## Finding the pressure that gives LaSe (rock salt) the wanted density

At what pressure does LaSe (rock salt) reach a density of 6.608 g/cm³, within 0.020 g/cm³? To find out, I run calculations with PBE in GPAW 26.7.0. Runs are possible only at the following settings: 0, 1.5, 3 and 6 GPa.

The first run, at 0 GPa, gives 6.362 g/cm³. The value so far is too low. Since pressure raises the density, the next run moves to 3 GPa, which gives 6.619 g/cm³. The target of 6.608 g/cm³ is now met within the tolerance, so the search ends after two runs.